At which biaxial strain in the (001) plane does the volume per atom of VRuO4 (P2_1/c) come to 9.03 Å³, within 0.02 Å³? We answer this with PBEsol runs in VASP. The setup allows runs at -2, -1, 0, +1 and +2 % and at no other settings.

First run at 0 %: 9.09 Å³.

The current value is too high. Because stretching a crystal usually gives it more volume, the search continues with −1 % and gets 8.99 Å³. The search ends here without a setting that fits. Results for −1 % and 0 % lie on either side of 9.03 Å³, and neither is close enough. Of the two, −1 % is closest, giving 8.99 Å³. Interpolating linearly between them gives about −0.6 %.